**Adjusting biaxial strain in the (001) plane to set the band gap of BaAg2GeS4 (I-42m)**

Calculations with PBEsol in GPAW were used to find the biaxial strain in the (001) plane at which the band gap of BaAg2GeS4 (I-42m) came to 0.35 eV, to within 0.01 eV. Runs were available for 0, +1, +2 and +3 %, and only for these.

At +2 %, the starting point, the result was 0.26 eV.

Too low so far. The direction could not be told from one run, so a run at +1 % was added, which gave 0.35 eV. This was within the tolerance, and the search ended after two runs.